We want to find the share of As replaced by P at which the lattice parameter b of GaAlAs2 (Cm) reaches 3.882 Å, within 0.008 Å. We answer this with calculations using PBEsol in VASP. Only the following settings are possible for the runs: 0, 16.7, 66.7, 83.3 and 100 %.

The first result, at 0 %, is 4.016 Å. The search started at one end of the range, and the result was too high. That leaves only the settings on one side. I chose 66.7 % for the next run. The result was 3.909 Å. We draw a straight line through the last two results. It meets the target at about 84 %. So we run at 83.3 %, the closest available setting, and get 3.885 Å. This is within the tolerance, and the search is finished.

Every run from the steps above appears in the table below, with the first run at the top.

```
share replaced (%)  b (Å)
0                   4.016
66.7                3.909
83.3                3.885
```